The question is which of 12 films with (010) faces that contain nitrogen has a band gap of 0.9 eV, within 0.1 eV. We calculate the band gap one candidate at a time with r2SCAN in VASP 6.6.1. The mean nearest-neighbour distance for each candidate is already known from earlier calculations:

```
candidate,crystal structure,film,mean nearest-neighbour distance (Å)
Al3InN4(010),Cm,6.4 Å,1.8564
BaN2(010),C2/c,8.7 Å,1.7020
Si2N2O(010),Cmc2_1,11.1 Å,1.6463
AlBN2(010),Cm,6.7 Å,1.5449
ScAlN2(010),Cm,15.2 Å,1.9128
Sc4AlN5(010),Immm,6.7 Å,2.1597
Al2AsN(010),Cm,7.1 Å,1.9834
Zr3HfNbN5(010),Imm2,9.0 Å,2.2026
Sc2AlIn3N6(010),C2/m,14.4 Å,2.1506
YSc2AlInN5(010),Imm2,6.9 Å,2.1896
Ca2AuN(010),Cmcm,9.7 Å,2.5096
BaCSNCl(010),P2_1/m,9.3 Å,1.9596
```

The choice is guided by earlier results for films with (010) faces that contain nitrogen, where a larger mean nearest-neighbour distance usually came with a smaller band gap. First up is Si2N2O(010), with a band gap of 3.7 eV. The result is above target, so a larger mean nearest-neighbour distance is called for. Sc4AlN5(010) has 2.1597 Å and comes out at 0.9 eV. This crystal fits the requirement, which wraps up the search after two runs.